At which biaxial strain in the (0001) plane does the density of AlGa3O6 (R3) reach 5.895 g/cm³, within 0.010 g/cm³? Calculations with LDA in CP2K 2026.2 answer this. For this question the available settings are -1, 0, +1 and +2 %, and the answer must be drawn from among them.

A first calculation at 0 % yields 5.966 g/cm³.
It helps here to recall that stretching a crystal usually lowers its density. The value obtained so far is too high, so the next run uses +2 %, on the side this indicates, and yields 5.814 g/cm³.
By a linear estimate from the two latest runs the target lies at about +0.9 %, so the next run is made at +1 %, the nearest setting available. It gives 5.889 g/cm³.
That is within the tolerance. The answer is +1 %, with a value of 5.889 g/cm³, found after three runs.